Crystals of four elements selected by band gap

Which of 12 crystals of four elements has a band gap of 0.90 eV, to within 0.04 eV? The band gap is obtained candidate by candidate from PBE+D3 calculations in VASP 6.6.1. All structures had been relaxed with r2SCAN prior to the calculations reported here.

For each candidate, the mean atomic mass is available in advance:

```
candidate	structure	mean atomic mass (u)
Cd3TeSeS	Cm	96
Al2GaSbAs2	I-4m2	66
KAgSb2S4	C2	65
Cd6Te3Se2S	Cm	104
KAg2AsO4	I-42m	49
Li4SeSO8	P-1	19
NaLiSn4As4	P2/m	80
Cd6TeSe2S3	Cm	88
AlIn3B2Sb6	C222	94
Al2GaIn3As6	Pm	76
Zn2Cd3Sn3O8	C2	60
Mg2ZnHgO4	Amm2	47
```

Earlier results for crystals of four elements show that those with a higher mean atomic mass mostly have a smaller band gap. This trend guides the choice of candidates. The initial calculation, for Al2GaIn3As6, yields 0.27 eV. A result below the target calls for a crystal with a lower mean atomic mass. The next candidate, Al2GaSbAs2 (66 u), gives 0.92 eV. This crystal is therefore the one sought, and the search ends.